Question: at which biaxial strain in the (001) plane does the volume per atom of ZrHfW2Mo2 (Imm2) come to 18.46 Å³, within 0.02 Å³? I answer it with PET-MAD-S 1.6 calculations in UPET 0.3.1. My choice is limited to 0, +0.75, +1.5 and +2.25 %.

At +2.25 % the result is 18.62 Å³. Current result: too high. Because stretching a crystal usually gives it more volume, the next setting is +1.5 %. It gives 18.47 Å³. This is close enough to 18.46 Å³. The search ends after two runs.